The question was which of these 15 crystals of space group R-3 that contain oxygen has a band gap of 5.326 eV, give or take 0.090 eV. I ran the candidates one by one with PBE0@PBE in GPAW. I didn't relax the structures with the method used here. They had been relaxed with r2SCAN beforehand. For guidance I used the mean atomic mass, which is known for all of them:

| candidate | mean atomic mass (u) |
|---|---|
| TaPb2BiO6 | 90 |
| LiSbO3 | 35 |
| ZnSiO3 | 28 |
| In6WO12 | 56 |
| Mg6TeSO12 | 25 |
| InTlB2O6 | 44 |
| ZnSnO3 | 46 |
| LaNbSn2O6 | 57 |
| TaSn2BiO6 | 72 |
| Mg6TeSeO12 | 27 |
| Sr2TaBiO6 | 66 |
| KSbO3 | 42 |
| Ba3WO6 | 69 |
| LaTaSn2O6 | 65 |
| LaSn2BiO6 | 68 |

Earlier results help here. For crystals of space group R-3 that contain oxygen, those with a higher mean atomic mass mostly show a smaller band gap. So the mean atomic mass guides the search.

1. I started with ZnSiO3, which gave 6.707 eV.
2. The result was above the target. So I went to a higher mean atomic mass and chose In6WO12 (56 u). That gave 4.329 eV.
3. The last two results, on a straight line, call for a mean atomic mass near 44 u. Among the remaining crystals, InTlB2O6 is closest with 44 u. Its result was 3.928 eV.
4. With InTlB2O6 the result moved the wrong way. So mean atomic mass isn't the only factor. I continued from there. A lower mean atomic mass is needed, and LiSbO3 (35 u) is calculated next, returning 5.621 eV.
5. Drawing a straight line through the last two points gives a mean atomic mass of roughly 37 u. KSbO3, at 42 u, is the nearest one left. It gave 5.388 eV.

That matches 5.326 eV within the tolerance. This is the one. It took five runs.